At which biaxial strain in the (010) plane does the volume per atom of WS3 (Imma) reach 19.98 Å³, within 0.05 Å³? Calculations with GFN1-xTB in tblite answer the question. Calculations are available only at -1, 0, +1 and +2 %.

The search begins at 0 %, which gives 19.39 Å³. So far the value is too low. It is known that stretching a crystal usually gives it more volume, and this points to +2 % as the next setting. The calculation there gives 20.01 Å³.

That is close enough to the target of 19.98 Å³, and the search stops here. Between the runs, a value of exactly 19.98 Å³ would lie at roughly +1.90 %.